The task is to find the share of Zn replaced by Mg at which Zn2CdO3 (Cm) has a volume per atom of 13.722 Å³, allowing a deviation of 0.008 Å³. To do so, we perform calculations with PBE in VASP. The available settings are limited to 0, 25, 50, 75 and 100 %, and the answer must be sought among these.

The first run, at 0 %, gives 13.806 Å³. Since the first run sat at the edge of the available settings and its value was too high, the remaining settings all lie on one side. Of these, 25 % is tried next and gives 13.764 Å³. Assuming a straight line through the two most recent points, we expect the target at about 50 %. The run at 50 %, the nearest available setting, gives 13.721 Å³. The value agrees with the target of 13.722 Å³ within the tolerance, which concludes the search after three runs.